# Search for a target effective electron mass among crystals that contain aluminium

Among 9 crystals that contain aluminium, we searched for one with an effective electron mass of 0.10 mₑ to within 0.02 mₑ. Each candidate was calculated in turn with PBEsol as implemented in the unnamed plane-wave code.

For each candidate, the minimum direct gap has been calculated previously. The values are collected below.

| candidate | minimum direct gap (eV) |
|---|---|
| Al3InO6 (R-3) | 3.872 |
| La2LuAlO6 (Pm) | 3.379 |
| AlGa5N6 (P3m1) | 2.115 |
| Ca2TaAlO6 (Fm-3m) | 3.592 |
| AlGa2InP4 (Amm2) | 1.310 |
| YScAl2O6 (Imm2) | 3.866 |
| AlInCd2O5 (P6_3/mmc) | 0.498 |
| AlGaIn3P5 (Cm) | 1.115 |
| NaMg2AlTe4 (I-42m) | 2.153 |

For crystals that contain aluminium, earlier results indicate that the effective electron mass is mostly larger where the minimum direct gap is larger. The choice of candidates follows this trend.

We started with Al3InO6, which gave 0.36 mₑ. With the result above the target, we turned to Ca2TaAlO6, whose minimum direct gap of 3.592 eV is smaller. It yielded 0.73 mₑ. For Ca2TaAlO6, the result went in the wrong direction. The minimum direct gap alone therefore does not settle the outcome. Since the value was above the target, we chose a crystal with a smaller minimum direct gap. The choice was AlGa2InP4, at 1.310 eV, which gave 0.19 mₑ. A linear estimate from the last two results places the target near a minimum direct gap of 0.930 eV. The closest remaining candidate is AlGaIn3P5 (1.115 eV), which gave 0.10 mₑ. It is therefore the crystal that was looked for. The search required four runs.